The aim was to find which of 9 crystals of four elements had an effective hole mass of 0.7 mₑ, within 0.1 mₑ. The effective hole mass was calculated for one candidate at a time with LDA in VASP 6.6.1. Earlier calculations had already given the minimum direct gap for every candidate. These values are shown in the table.

| candidate | structure | minimum direct gap (eV) |
|---|---|---|
| Ca2ZrPbO6 | P4/mmm | 2.6 |
| Ga3In2As3P2 | R3m | 0.4 |
| Na2TeH2O | Pm | 1.6 |
| Na2CaH2Cl2 | P4/mmm | 2.2 |
| Mg2SiGeN4 | P2_1 | 3.8 |
| LaSc2BiO6 | P-3m1 | 2.1 |
| Na2Bi2Se3S | Imm2 | 0.7 |
| V2CdHgO7 | C2 | 2.2 |
| Lu2GaInO6 | P-6m2 | 2.3 |

Earlier results for crystals of four elements showed that those with a larger minimum direct gap mostly had a larger effective hole mass. This trend guided the choice of candidates.

For Na2Bi2Se3S, the first candidate, the result was 0.1 mₑ. Too low. A larger minimum direct gap was sought, and Na2TeH2O, at 1.6 eV, gave 0.7 mₑ. This was the crystal sought, and the search for 0.7 mₑ ended after two runs.